## In2O3 (Pbcn): the share of In replaced by Al required for a given density

Calculations with SevenNet-0 in SevenNet 0.13.0 were used to find the share of In replaced by Al at which In2O3 (Pbcn) has a density of 3.871 g/cm³, within 0.200 g/cm³. Only 0, 37.5, 62.5, 75 and 100 % are available as settings for these runs.

The search was started at 0 %, where 7.171 g/cm³ was obtained. Since the first run already used an extreme setting and its value came out too high, the search could only continue in one direction. The next run was made at 37.5 %, which gave 6.427 g/cm³. The step brought the value closer, but not close enough, so 62.5 % was tried next, further in the same direction. It gave 5.666 g/cm³. This moved toward the target but not far enough, and the next run was made further on, at 75 %. It gave 5.138 g/cm³. Going further in the same direction, a run at 100 % was made, giving 3.951 g/cm³. The target of 3.871 g/cm³ is met within the tolerance, so no further runs were needed.